The task is to find the biaxial strain in the (0001) plane at which Ta5Cr3Al2C6 (P3m1) has a mean nearest-neighbour distance of 2.211 Å, to within 0.001 Å. The mean nearest-neighbour distance is calculated with PET-OMat-S in UPET 0.3.1. We are restricted to runs at -1.5, 0, +1.5 and +3 %.

Starting at 0 %, we obtain 2.221 Å. The value so far is too high. Since stretching a crystal usually moves its atoms apart, the next setting to try is -1.5 %, which gives 2.211 Å. No more runs are needed, since this result is within the tolerance of the target.